Which of 11 bismuth-doped crystals reaches a change in volume per atom of 1.1 % within 0.2 %? We answer this by calculating each candidate in turn with PBEsol in the unnamed code. Earlier calculations give the distance to the site's neighbours of each candidate, as the table lists.

```
candidate,crystal structure,defect,mean distance to neighbours (Å)
Al2NiO4,spinel,"Bi-doped, cell of 28 atoms",2.146
NiPdSiGe,Pm,"Bi-doped, cell of 32 atoms",2.753
Mg2ZnO3,P-3m1,"Bi-doped, cell of 48 atoms",2.304
Ca3GeO,Imma,"Bi-doped, cell of 30 atoms",3.382
Ti3Nb2CN4,Cm,"Bi-doped, cell of 30 atoms",2.321
BeTe,wurtzite,"Bi-doped, cell of 36 atoms",2.474
Sn2SeS3,R-3m,"Bi-doped, cell of 24 atoms",3.091
ZrZn4Sb2As2,P4/mmm,"Bi-doped, cell of 36 atoms",3.035
GdSb,rock salt,"Bi-doped, cell of 32 atoms",3.118
InTe,rock salt,"Bi-doped, cell of 32 atoms",3.127
TiO2,I4_1/amd,"Bi-doped, cell of 30 atoms",2.157
```

The search draws on earlier results for bismuth-doped crystals, in which the change in volume per atom is mostly smaller where the distance to the site's neighbours is larger.

1. For Bi-doped NiPdSiGe, the first candidate, we obtain a change in volume per atom of 2.9 %.
2. Since the value lies above the target, we choose a larger distance to the site's neighbours and calculate Bi-doped InTe (3.127 Å), which gives 1.1 %.

With this result the search finds its crystal and stops after two runs.